This part asks at which strain along [100] under uniaxial stress the volume per atom of TiNb4CN4 (C2/m) comes to 10.947 Å³, with a tolerance of 0.004 Å³. To answer this, calculations were run with PET-OMat-S in UPET. Calculations can only be carried out at the following settings: 0, +1, +2 and +3 %.

The first run, at 0 %, gives 10.893 Å³. At this stage the value is too low. Since stretching a crystal usually gives it more volume, the search moved to +1 %, and the calculation there gave 10.922 Å³. From the last two runs, a straight line would reach the target near +1.9 %. Since the nearest available setting is +2 %, the next run uses it and gives 10.948 Å³. This is within the tolerance of the target, so the search ends here.

The following table gathers every run from this section, listed in the order they were made.

\begin{tabular}{lr}
\hline
strain (\%) & volume per atom (Å³) \\
\hline
0 & 10.893 \\
1 & 10.922 \\
2 & 10.948 \\
\hline
\end{tabular}